Finding the strain along [11-20] under uniaxial stress that gives BaSrO2 (P-6m2) the wanted uniaxial stress

Let's find which strain along [11-20] under uniaxial stress brings the uniaxial stress of BaSrO2 (P-6m2) to 0.89 GPa, within 0.20 GPa. The calculations use AM05 in SIESTA 5.4.2. Runs exist for -2, -1, +1 and +2 %. Those are the only settings we can pick from.

We start at -1 % and get -1.01 GPa. The value so far is too low. We know that more stretching needs more tensile stress, so the next setting should lie on the side that corrects this. That points to +2 %, which gives 1.84 GPa.

Using a straight line through the two latest runs, we'd expect the target at about +1.0 %. We run the nearest setting, +1 %, and get 0.95 GPa. So the result falls within the tolerance, and the search is finished after three runs.